To find which of 12 crystals of space group P2/m reaches a Debye temperature of 648.1 K within 20.0 K, we ran MACE-MPA-0 calculations in MACE 0.3.16, one candidate at a time. From earlier calculations we had the following values of mean nearest-neighbour distance for the candidates.

```
candidate  mean nearest-neighbour distance (Å)
Fe3Co2Ni                                  2.47
Mg4SiSnO8                                 1.96
ZrTiV2N4                                  2.10
Co3PtTe4                                  2.64
Mg5HgO6                                   2.13
Hf2TiWN4                                  2.19
NiMo3                                     2.63
FeNiS4                                    2.22
LiMgGa2                                   2.83
Co3NiTe4                                  2.63
Ti3Ta2Ru5                                 2.67
Zn4Te2SeS                                 2.69
```

Earlier results had shown that, for crystals of space group P2/m, the mean nearest-neighbour distance and Debye temperature mostly move in opposite directions, a larger mean nearest-neighbour distance going with a lower Debye temperature. This informed the choice. For Ti3Ta2Ru5, the first candidate, the result was 325.4 K. Too low. The next candidate, ZrTiV2N4, had a smaller mean nearest-neighbour distance of 2.10 Å and came out at 648.3 K. That matched the target of 648.1 K, and no further crystals were checked.